The aim is to find, among 12 crystals of space group Cm, one with a maximum zone-centre phonon frequency without LO shift of 446.36 cm⁻¹ within 10.00 cm⁻¹. Candidates are calculated one after the other with PET-OMat-S in UPET.

The following table lists the mean atomic mass of each candidate, which is already available.

| candidate | mean atomic mass (u) |
|---|---|
| TaAl6Cu2Mo2 | 60.17 |
| MgZnCd2Te4 | 103.11 |
| Al2Ga3Sb3P2 | 69.04 |
| FeCoB | 41.86 |
| Y3AlInN5 | 47.86 |
| Ag2HgSiTeSe3 | 101.12 |
| Ge2TeSe | 87.96 |
| Ti3NbSi8 | 38.43 |
| AgSnSb3 | 118.37 |
| Mg5HgTe5S | 82.68 |
| Si5GePb2 | 78.43 |
| Mg3CdO4 | 31.17 |

Earlier results for crystals of space group Cm show that those with a higher mean atomic mass mostly have a lower maximum zone-centre phonon frequency without LO shift. This trend guides the choice of candidates.

1. The first candidate is AgSnSb3, with a maximum zone-centre phonon frequency without LO shift of 126.33 cm⁻¹.
2. This is too low, so a crystal with a lower mean atomic mass is next: TaAl6Cu2Mo2, with a mean atomic mass of 60.17 u. It gives 361.37 cm⁻¹.
3. From a straight line through the two latest results, the target corresponds to a mean atomic mass of roughly 39.12 u. Among the remaining crystals, Ti3NbSi8 (38.43 u) is closest. Its result is 442.76 cm⁻¹.

With a result inside the tolerance, this is the crystal sought, found after three runs.